At which pressure does the band gap of Zn2SeS (P3m1) come to 2.82 eV, within 0.01 eV? This is found out here by a series of calculations with HSE06, carried out in VASP 6.6.1. A different method, PBEsol, had been used to relax the crystal structures before these calculations were made. It should be kept in mind that runs are possible at 0, 0.5, 1, 1.5 and 2 GPa and at no other settings.

The search is started at 0 GPa, where 2.74 eV is obtained.

The first run was made at an end of the range, and the value obtained was too low. Only the settings on one side therefore remain, so 0.5 GPa is tried next. It gives 2.77 eV.

A straight line through the last two runs reaches the target at about 1.33 GPa. The nearest setting available is 1.5 GPa, where 2.82 eV is obtained.

This is within the tolerance, so the search is complete.